# A search among crystals that contain phosphorus for a prescribed band gap

This study searches 10 crystals that contain phosphorus for a band gap of 2.33 eV within 0.05 eV. Each candidate is evaluated in turn with mBJ as implemented in VASP 6.6.1. The geometries used here were obtained from earlier relaxations with PBEsol. For each candidate, the mean atomic mass is available in advance and is shown below.

| candidate | structure | mean atomic mass (u) |
|---|---|---|
| GaAlP2 | R3m | 39.7 |
| In6BiSbAs2P2 | C2 | 102.6 |
| Li2BiPO6 | R3 | 35.0 |
| Ca2PI | R-3m | 59.5 |
| Li16Ta2P8O | R-3 | 27.3 |
| LuScP2O8 | I-4m2 | 34.2 |
| Al2GaP3 | I-4m2 | 36.1 |
| BeGeAsP | I2_12_12_1 | 46.9 |
| Al2AsP | P-4m2 | 40.0 |
| AlB2AsP2 | I-4m2 | 30.9 |

In the case of crystals that contain phosphorus, earlier work shows that a higher mean atomic mass is largely associated with a smaller band gap, and the search is steered accordingly.

AlB2AsP2 is calculated first and gives 1.35 eV.

With the value too low, a lower mean atomic mass is sought, and Li16Ta2P8O (27.3 u) is selected. It returns 2.34 eV.

This crystal thus satisfies the target, and the search ends after two runs in total.